# Searching films that contain palladium for a wanted work function

Which of 11 films that contain palladium has a work function of 2.83 eV, within 0.08 eV? We calculate the work function for one candidate at a time with PBE in GPAW. Each candidate's mean nearest-neighbour distance has been calculated before, and the values are gathered here.

```
candidate         crystal structure                     film  mean nearest-neighbour distance (Å)
Ti2PdPt(100)                      –   9 Å, Pd at the surface                                 2.70
TaPd3(100)                   I4/mmm                    5.9 Å                                 2.70
Cu2Pd3(001)                       –  10 Å, Cu at the surface                                 2.64
Ni2Au5Pd3(11-20)                  –   7 Å, Ni at the surface                                 2.66
PdPtSi2(100)                 Pmn2_1                    7.1 Å                                 2.40
PdSi(001)                     P2_13                    9.8 Å                                 2.50
NiPd2RuGe2(001)               P-4m2                   13.0 Å                                 2.50
Ca2CdPd(010)                   Amm2                    4.2 Å                                 2.84
Na4PdPtAs4(100)                C2/m                   13.6 Å                                 2.72
Cu2PdPt(010)                   C2/m                    5.5 Å                                 2.58
Fe3Pd(111)               Cu3Au type                    6.5 Å                                 2.60
```

Earlier work on films that contain palladium suggests a helpful rule for them: where the mean nearest-neighbour distance is larger, the work function is mostly smaller. This guides the choice.

The search opens with TaPd3(100), and its work function is 4.57 eV. The last result is too high, which points to a crystal with a larger mean nearest-neighbour distance. For Ca2CdPd(010), with 2.84 Å, we get 2.87 eV. This crystal fits the target of 2.83 eV, which ends the search.